One candidate at a time, PBEsol calculations in SIESTA give the maximum zone-centre phonon frequency without LO shift of 10 crystals that contain magnesium until one reaches 246 cm⁻¹, within 10 cm⁻¹.

For each candidate, earlier calculations have already given the volume per atom:

| candidate | volume per atom (Å³) |
|---|---|
| MgInAg2 (Heusler) | 18.6 |
| Mg2GaCuSe4 (I-42m) | 24.4 |
| MgZnO2 (P3m1) | 11.9 |
| MgSnPbS3 (P3m1) | 22.8 |
| Li3Mg (P6_3/mmc) | 19.8 |
| MgCu (CsCl type) | 15.1 |
| MgCdTe2 (P4/mmm) | 26.9 |
| Mg2Sn (antifluorite) | 25.7 |
| Mg2TaAlO6 (Fm-3m) | 10.9 |
| MgCd (CsCl type) | 20.4 |

The choice rests on earlier results for crystals that contain magnesium. There, the maximum zone-centre phonon frequency without LO shift is mostly lower where the volume per atom is larger. Starting with MgInAg2 gives 214 cm⁻¹. Too low. A crystal with a smaller volume per atom comes next: MgCu, at 15.1 Å³. It gives 250 cm⁻¹. The search ends here, after two runs. This crystal is the one sought.